For NbIr6W (P-6m2), the strain along [0001] under uniaxial stress giving a volume per atom of 14.32 Å³, within 0.02 Å³, is located through PBEsol calculations in VASP 6.6.1. The available settings are limited to -2, -1, 0, +1 and +2 %. No other values can be run.

The first run, at 0 %, gives 14.47 Å³. Stretching a crystal usually gives it more volume. As the value is too high, −2 % is the next setting to try. It gives 14.33 Å³. That meets the target within the tolerance. The search stops here after two runs.